From 12 crystals of space group Cm that contain germanium, find one with a volume per atom of 21.3 Å³, to within 0.5 Å³. Candidates are calculated singly with AM05 in SIESTA 5.4.2.

The mean atomic mass of each candidate is already known:

| candidate | mean atomic mass (u) |
|---|---|
| HfGeSn2O8 | 51.38 |
| Si5Ge7 | 54.07 |
| HfSi2GeO8 | 36.27 |
| Zr2HfGeO8 | 46.80 |
| HfNb2GeO8 | 47.08 |
| Si3Ge5 | 55.93 |
| SiGe3Sn2N8 | 42.53 |
| Na4SiGeO6 | 24.06 |
| Si7Ge9 | 53.14 |
| SiGe8SnC2 | 62.65 |
| GeBi3 | 174.89 |
| Si8GeSn6C | 63.85 |

For crystals of space group Cm that contain germanium, earlier results suggest that a higher mean atomic mass mostly comes with a larger volume per atom. The candidates are picked with this in mind. The search begins with HfGeSn2O8, which gives 13.4 Å³. Since the value is too low, the search moves to a higher mean atomic mass. The choice is Si8GeSn6C (63.85 u), which gives 24.0 Å³. The straight line through the last two points meets the target at a mean atomic mass near 60.67 u. The candidate closest to this is SiGe8SnC2 (62.65 u): 19.9 Å³. Answer: none of the remaining candidates. To reach the target of 21.3 Å³, the wanted crystal would need a mean atomic mass from 62.65 u to 63.85 u, judging by the results so far and the rule used in the search. No untried candidate lies in that range. The nearest result came from SiGe8SnC2, at 19.9 Å³.